Among 12 crystals of space group Cm, one with a volume per atom of 28.96 Å³ within 0.30 Å³ is sought. Stillinger-Weber calculations in LAMMPS treat one candidate at a time. Each candidate with its known mean atomic mass:

| candidate | mean atomic mass (u) |
|---|---|
| Zn3HgTeS3 | 78 |
| ZnCdHg4S6 | 98 |
| Zn2Cd3Se3S2 | 77 |
| Hg5Te4Se | 159 |
| Cd5HgSe3S3 | 91 |
| Cd7HgS8 | 78 |
| Zn3Hg3Te4Se2 | 122 |
| Zn3Cd5S8 | 63 |
| Hg3SeS2 | 124 |
| Hg5Te3Se2 | 154 |
| Cd6TeSe5 | 100 |
| Zn5CdTeSeS4 | 65 |

Earlier results for crystals of space group Cm show that those with a higher mean atomic mass mostly have a larger volume per atom. This trend guides the choice of candidates, and it applies only to crystals of space group Cm. A first calculation for Cd5HgSe3S3 yields 26.29 Å³. Too low: the search moves to a higher mean atomic mass, choosing Zn3Hg3Te4Se2 (122 u). The result is 28.88 Å³. This crystal is the one that was looked for. No further candidates are checked.